At which biaxial strain in the (001) plane does the in-plane stress of LuCoRh (Imma) come to 4.09 GPa, within 0.50 GPa? We determine this with PET-OMat-S in UPET. Calculations are possible at -3, -1.5, +1.5 and +3 % and at no intermediate or further settings.

The first run, at −3 %, gives −6.03 GPa. The current result is too low. It is known that more stretching needs more tensile stress. The search accordingly steps to +1.5 %, where the value becomes 2.40 GPa. The last two runs, joined by a straight line, point to about +2.4 %. At +3 %, the nearest available setting, the result is 4.42 GPa. The result meets the target within the tolerance, and the search stops after three runs.